The task is to find the biaxial strain in the (0001) plane at which the mean nearest-neighbour distance of Si2Ge2SnC (P3m1) reaches 2.1628 Å, within 0.0020 Å. Calculations with PET-MAD-S 1.6+D3(BJ) in UPET answer this. Calculations are available only at -2, -1, 0, +1 and +2 %.

The starting point is 0 %. There the value is 2.1783 Å. A result that is too high calls for a change of setting. The change is chosen because stretching a crystal usually moves its atoms apart. -2 % is taken next. It yields 2.1590 Å. The results at -2 % and 0 % bracket the target. A run at -1 % lies between them. It yields 2.1685 Å. Settings -2 % and -1 % are neighbours. One result lies above 2.1628 Å, the other below it. Both are outside the tolerance. The closer result belongs to -2 % and is 2.1590 Å. A linear estimate places the target at about -1.6 %.